**Search over strain along [1-100] under uniaxial stress for a chosen density of SiO2 (P3_221)**

The task is to find the strain along [1-100] under uniaxial stress at which the density of SiO2 (P3_221) reaches 2.668 g/cm³, within 0.007 g/cm³. Calculations with non-SCC DFTB in DFTB+ answer this. Calculations are available only at -3, -1.5, 0, +1.5 and +3 %.

The search starts at 0 %. The result is 2.705 g/cm³. A result that is too high calls for a change of setting. The change is chosen because stretching a crystal usually lowers its density. +3 % is taken next. It yields 2.644 g/cm³. A straight line through the last two runs reaches the target at about +1.8 %. The nearest available setting is +1.5 %. It gives 2.673 g/cm³. This is within the tolerance. The search ends here.